**Screening crystals of three elements for a target longitudinal speed of sound**

To find which of 8 crystals of three elements has a longitudinal speed of sound of 4.64 km/s within 0.07 km/s, I calculated the longitudinal speed of sound for one candidate at a time with MACE-MPA-0 in MACE 0.3.16.

Previous calculations have already provided the volume per atom of all candidates, as shown here:

| candidate | structure | volume per atom (Å³) |
|---|---|---|
| MgHgS2 | Cm | 25.1 |
| Ni5Pd3B4 | Cm | 10.7 |
| FeMoB | P-62m | 10.2 |
| TiTaW2 | P4mm | 16.8 |
| Hf2CrN3 | C2/m | 10.7 |
| Mn5CuSe6 | R-3 | 19.7 |
| SiPb6O8 | F-43m | 21.0 |
| Ta3GaRu2 | P4/mmm | 16.4 |

Among crystals of three elements, a larger volume per atom has mostly gone together with a lower longitudinal speed of sound in earlier results, and we can use that to pick candidates.

The first candidate is SiPb6O8, and its longitudinal speed of sound comes out at 2.74 km/s.

Too low. A smaller volume per atom should help, so Ni5Pd3B4 is next, with a volume per atom of 10.7 Å³, and it gives 5.61 km/s.

Too high. A larger volume per atom should help, so Ta3GaRu2 is next, with a volume per atom of 16.4 Å³, and it gives 4.64 km/s.

So this crystal is the one, found after three runs.